# A search over crystals that contain bismuth for a target band gap

We have 16 crystals that contain bismuth. We want one with a band gap of 1.050 eV, give or take 0.200 eV. Each candidate is calculated separately with r2SCAN+D4 in the unnamed code. We start from what earlier calculations give us. That is the volume per atom of every candidate, listed below.

| candidate | structure | volume per atom (Å³) |
|---|---|---|
| Bi8Te3SeO8 | C2/m | 19.69 |
| BiSbAs2O8 | Pm | 14.57 |
| Bi2SeO2 | I4/mmm | 18.38 |
| Bi2SBr2O | P-4m2 | 23.61 |
| Bi2TeSeS | R3m | 30.14 |
| Bi2S3 | R-3m | 26.38 |
| AlGaBi2 | I-42d | 31.78 |
| BiSbP2O8 | Pm | 13.37 |
| AgBiPI | R3m | 26.84 |
| LiAgBi2O6 | R3 | 13.46 |
| Bi4Se3S3 | P2/m | 27.90 |
| Bi5Sb3 | R3m | 34.19 |
| GaIn3BiAs3 | Amm2 | 29.07 |
| Al2Ga3BiAs4 | R3m | 24.22 |
| Bi4Se5S | Pm | 28.86 |
| BiSbAsPO8 | Pm | 13.96 |

Earlier results for crystals that contain bismuth show a trend. Those with a larger volume per atom mostly have a smaller band gap. We use this to guide the choice.

The search begins with Bi2SBr2O. Its band gap is 1.541 eV. Too high. We move to Bi2S3, whose volume per atom is larger at 26.38 Å³. That gives 1.065 eV. This meets 1.050 eV within the tolerance. So the search has found its crystal.